Adjusting thickness of a hydrogen-capped film with (11-20) faces to reach a set electron affinity in Ge (P6_3/mmc)

Runs with PBE+rVV10L in VASP were made to find the thickness of a hydrogen-capped film with (11-20) faces at which Ge (P6_3/mmc) had an electron affinity of 3.09 eV, within 0.04 eV. These calculations started from structures that had already been relaxed with PBEsol. Calculations could be carried out only at 4, 6, 8 and 10 Å.

The first run, at 10 Å, gave 3.44 eV.

A value that was too high came from the first run, which had used the setting at the end of the range. The search therefore continued with 6 Å on the only side left, and this run gave 3.06 eV.

This met the tolerance, and no further runs were needed. In total, two runs were made.